We have 12 crystals of space group Cm, and we want to find one with a density of 5.1 g/cm³, within 0.1 g/cm³. The density is calculated with PBEsol in the unnamed code, one candidate at a time.

The table below lists the mean atomic mass of each candidate, which is already known:

| candidate | mean atomic mass (u) |
|---|---|
| Al5In3N8 | 36.96 |
| Zr2Ti3MoN6 | 42.17 |
| Ti3NbO8 | 30.37 |
| WSnO5 | 54.65 |
| SnPI | 92.19 |
| Sr5W5Si6 | 95.36 |
| AlGa3Sb2N2 | 63.46 |
| ScInO3 | 41.55 |
| YScTa2O8 | 51.98 |
| Ga4BiSbAsP | 89.44 |
| ScGa2InO6 | 39.52 |
| Zr3HfPb8 | 175.81 |

Let us use what is already known about crystals of space group Cm. For these crystals, earlier results show that a higher mean atomic mass mostly comes with a higher density, and this helps us decide which candidate to try. The first candidate is ScInO3. Its density comes out as 5.5 g/cm³. To bring the value down, a crystal with a lower mean atomic mass is needed. Ti3NbO8, with a mean atomic mass of 30.37 u, gives 4.1 g/cm³. From a straight line through the two most recent results, we aim for a mean atomic mass of about 38.36 u. The nearest candidate left is ScGa2InO6, at 39.52 u, and the calculation gives 5.7 g/cm³. The last two results define a straight line, and that line meets the target at a mean atomic mass of about 36.09 u. Of the remaining candidates, Al5In3N8, with 36.96 u, is the best match. It gives 5.0 g/cm³. This falls within the tolerance, so the search is complete after four runs, and this crystal is our answer.